For ScTaO4 (Cmmm), the strain along [010] under uniaxial stress is sought at which its uniaxial stress comes to 3.73 GPa, within 0.50 GPa, by means of PBEsol calculations performed with GPAW. Calculations are available only at -2, -1, +1 and +2 %, so the answer can be given only in terms of these settings.

The search begins at -2 %, where the calculation yields -6.34 GPa. The present value is too low. Given that more stretching needs more tensile stress, the appropriate step is towards -1 %, and the run at that setting returned -3.03 GPa. The last two runs, joined by a straight line, suggest that the target lies at about +1.0 %. The next run therefore uses +1 %, the nearest setting available, and gives 2.75 GPa. Since the step moved towards the target but did not reach it, the next run goes further in the same direction, to +2 %, and returns 5.20 GPa. Since the target of 3.73 GPa falls between the results at +1 % and +2 %, two adjacent settings, and neither is within the tolerance, the search concludes without a match. The nearer of the two is +1 %, which gave 2.75 GPa, and a linear interpolation suggests that the target would be reached near +1.4 %.